For LaCuO2 (R-3m), the question is which pressure gives a maximum zone-centre phonon frequency without LO shift of 694 cm⁻¹, with a tolerance of 4 cm⁻¹. The runs use PBEsol in VASP. Calculations are available only at 0, 4, 8 and 16 GPa.

Starting at 0 GPa, the result is 648 cm⁻¹.

At the first setting, which lies at the edge of the range, the value was too low. The search continues on the only side left, with 8 GPa, and the result is 696 cm⁻¹.

This meets the target of 694 cm⁻¹ within the tolerance, which ends the search.